### Worked example: the strain along [0001] under uniaxial stress at which Zn8SeS7 (P3m1) reaches a given mean nearest-neighbour distance

We wish to know the strain along [0001] under uniaxial stress at which the mean nearest-neighbour distance of Zn8SeS7 (P3m1) comes to 2.3057 Å, give or take 0.0010 Å. Calculations with LDA, carried out in VASP 6.6.1, will settle the question. Only the settings 0, +1, +2 and +3 % can be computed. Intermediate values are not available.

At 0 % the calculation gives 2.3025 Å.
Our value is too low at this stage. Since stretching a crystal usually moves its atoms apart, the next setting to try is +2 %, and it gives 2.3131 Å.
The straight line through the last pair of points crosses the target at about +0.6 %, so the next run is at +1 %, the nearest setting. It yields 2.3097 Å.
Between 0 % and +1 % there are no further settings, and although their results straddle 2.3057 Å, neither is close enough. We report 0 % as the closest, at 2.3025 Å. Drawing a straight line between the two results, the target would be met at about +0.4 %.